The task is to find the biaxial strain in the (001) plane at which the density of CuBr2 (C2/m) reaches 4.962 g/cm³, within 0.009 g/cm³. This is answered by calculations with PBE+D3(BJ) in VASP. The settings for which runs can be made are limited to -1.6, -0.8, 0, +0.8 and +1.6 %. Values between or beyond these cannot be calculated.

Starting at 0 %, the calculation gives 5.051 g/cm³.
The current value is too high. It is known that stretching a crystal usually lowers its density, so the search continues with +0.8 %, which yields 5.005 g/cm³.
The straight line through the two most recent results meets the target at roughly +1.55 %. At +1.6 %, the nearest setting available, the result is 4.960 g/cm³.
The target is thus met within the tolerance, and the search concludes after three runs.